Tuning the band gap of ZnSe (R3m) through the thickness of a film with (11-20) faces

The aim is to find the thickness of a film with (11-20) faces at which ZnSe (R3m) has a band gap of 3.57 eV, to within 0.03 eV. Each run uses HSE06 in the unnamed plane-wave code. The accessible settings are limited to 4, 6, 8 and 10 Å.

Run one is made at 6 Å and gives 3.11 eV.

The value is below the target, but the direction of change is not yet known. At 4 Å, a second run gives 3.57 eV.

With 3.57 eV at 4 Å, the requirement is satisfied. In total, two runs were made.